The aim is to find the biaxial strain in its plane at which TiMnCl6 (single layer) has a maximum atomic spin moment of 4.156 μB, within 0.004 μB. The maximum atomic spin moment is calculated with PBE+D2 in Quantum ESPRESSO. The structures used here come from a prior relaxation with PBEsol. The available settings are restricted to -2.4, -1.2, 0, +1.2 and +2.4 %.

Run 1 is made at 0 %. Result: 4.199 μB. The value is too high. With a single run the direction is unknown, so a second run follows at -1.2 %, giving 4.179 μB. The last two runs define a straight line that meets the target at about -2.6 %. At -2.4 %, the nearest setting available, the result is 4.159 μB. The run at -2.4 % gives 4.159 μB, which meets the target of 4.156 μB. The search is complete after three runs.